At what thickness of a film with (001) faces does the mean nearest-neighbour distance of Co2PtSi6 (Immm) come to 2.330 Å, within a tolerance of 0.001 Å? Calculations with PET-OMat-S in UPET 0.3.1 are used to find out. Calculations for this entry are available only at 5.7, 11.4, 17.1 and 22.8 Å.

At 5.7 Å, the starting point, the calculation yields 2.301 Å. The opening run sat at the end of the available range and fell short of the target. Only one direction is left to try, so 17.1 Å follows, with a result of 2.325 Å. That moved toward the target without reaching it. Going further, to 22.8 Å, gives 2.330 Å. The value is close enough to the target of 2.330 Å, which ends the search after three runs.